Share of Nb replaced by Ta and the lattice parameter a of Nb3W3C5 (Cm)

This search looked for the share of Nb replaced by Ta that brought the lattice parameter a of Nb3W3C5 (Cm) to 5.3740 Å, within 0.0020 Å, using PET-MAD-S 1.6 calculations in UPET. Only 0, 33.3, 66.7 and 100 % were available as settings for the runs.

The first calculation was done at 33.3 % and gave 5.3711 Å.

Since the result was too low and a single run did not show the direction, 100 % was tried next. The value there was 5.3546 Å.

The step had been in the wrong direction. A run at 0 %, on the opposite side, gave 5.3792 Å.

The search closed with no setting inside the tolerance. The results for 0 % and 33.3 %, two neighbouring settings, lay on either side of 5.3740 Å. Of these, 33.3 % was closer, giving 5.3711 Å. A linear estimate put the target at roughly 21 %.